Lattice parameter a of Au (fcc) as a function of share of Au replaced by Co

Task: find the share of Au replaced by Co at which Au (fcc) has a lattice parameter a of 3.590 Å, give or take 0.040 Å. Each run uses MACE-MPA-0 in MACE. Bear in mind that the runs are limited to 0, 25, 50, 75 and 100 %.

A first calculation at 50 % gives 3.884 Å. The value is above the target. To find out which way to move, we add a run at 25 %. This gives 4.045 Å. From the last two runs, a linear estimate gives roughly 96 %. The closest setting we can use is 100 %. There the value is 3.520 Å. Since the target falls between the values at 50 % and 100 %, we pick 75 % next. It yields 3.702 Å. Settings 75 % and 100 % sit next to each other. Their results lie either side of 3.590 Å. Neither falls within the tolerance. The best available is 100 %, at 3.520 Å. Drawing a line between the two results gives about 90 %.